For TiVO4 (I-4m2), we look for the biaxial strain in the (110) plane at which the density comes to 4.05 g/cm³ within 0.01 g/cm³. All runs use PBE and are done in VASP 6.6.1. Runs can be done at -3, -2, -1 and 0 %, but not at any setting in between or beyond.

A first calculation at 0 % yields 3.97 g/cm³.
So far the value is too low. Since stretching a crystal usually lowers its density, the next setting to try is -1 %, which gives 4.01 g/cm³.
A linear estimate from the last two runs points to about -2.0 %. We use -2 %, the nearest setting we can run, and obtain 4.05 g/cm³.
That meets the target of 4.05 g/cm³. The search is complete after three runs.